Selection by effective electron mass within a set of crystals of space group I-42d

We look for a crystal among 9 crystals of space group I-42d whose effective electron mass is 0.07 mₑ, to within 0.01 mₑ. Each candidate is calculated in turn, using r2SCAN in GPAW 26.7.0. The crystal structures were relaxed beforehand with PBEsol.

For each candidate, the minimum direct gap is already available from earlier calculations. These values are collected in the following table.

```
candidate  minimum direct gap (eV)
KGaSe2                         2.3
LiGaTe2                        2.3
LiGaS2                         3.7
ScInN2                         2.8
GaCuTe2                        0.8
GaInN2                         0.9
InBN2                          2.2
NaGaSe2                        2.4
LiGaSe2                        2.7
```

Among crystals of space group I-42d, a larger minimum direct gap mostly goes with a larger effective electron mass. The search uses this rule to choose the next candidate. The calculation for ScInN2 comes first. It yields 0.46 mₑ. Too high, so we move to a smaller minimum direct gap. The candidate is GaCuTe2, at 0.8 eV. The calculation yields 0.08 mₑ. This crystal fulfils the target of 0.07 mₑ. The search is complete.